We look for the share of Si replaced by Sn that brings the lattice parameter c of Si3Ge3N8 (Pm) to 8.584 Å. A deviation of 0.040 Å is allowed. The method is PBEsol+D3, in SIESTA 5.4.2. Runs are possible only at 0, 33.3, 66.7 and 100 %.

The calculation at 33.3 % comes first. It gives 8.102 Å. The result is too low. To find which way to go, the next run is at 0 %. It gives 7.856 Å. A linear estimate from the last two runs gives about 99 %. The closest setting we can use is 100 %. The result is 8.587 Å. This is within the tolerance. The search ends.